For AlInO3 (R32), we search for the biaxial strain in the (10-10) plane that gives a band gap of 2.69 eV within 0.01 eV. The runs use PBE in GPAW 26.7.0. Before these calculations, all structures had been relaxed with PBEsol. Calculations are available only at -2, -1, 0, +1 and +2 %.

The search begins at +1 %, with a result of 2.54 eV.

The result is too low. To find the direction, we run at −1 % and obtain 2.66 eV.

The last step went the right way but not far enough. The next run, at −2 %, gives 2.69 eV.

This value is close enough to 2.69 eV. The search is complete after three runs.